We look for the biaxial strain in the (001) plane at which CoNiIr2Si4 (Pm) has a density of 9.695 g/cm³. A difference of 0.007 g/cm³ is allowed. The runs use SevenNet-0 in SevenNet 0.13.0. The available settings are -1.5, -1, -0.5 and 0 %. Runs at any other setting are not possible.

The first run, at -1.5 %, gives 9.839 g/cm³. The last run gives a value that is too high. The next setting follows from the fact that stretching a crystal usually lowers its density. It is -0.5 %, and it gives 9.744 g/cm³.

Fit a straight line to the last two points. It predicts the target at about +0.02 %. So we try 0 %, which gives 9.699 g/cm³. That is within the tolerance, so the search stops here.

The table below lists all runs in the order they were made.

| strain (%) | density (g/cm³) |
|---|---|
| -1.5 | 9.839 |
| -0.5 | 9.744 |
| 0 | 9.699 |